Question: at which thickness of a film with (001) faces does the band gap of AlN (rock salt) reach 3.194 eV, within 0.020 eV? Calculations with PBE in CP2K answer it. The accessible settings are limited to 4, 6.1, 8.1 and 10.1 Å.

First run: 6.1 Å, giving 3.432 eV. Since the value is too high and the direction is not yet known, the next run is at 10.1 Å. It gives 3.614 eV. Since the last step led away from the target, the search turns to 4 Å, which gives 3.197 eV. This matches the target of 3.194 eV within the tolerance, so the search ends after three runs.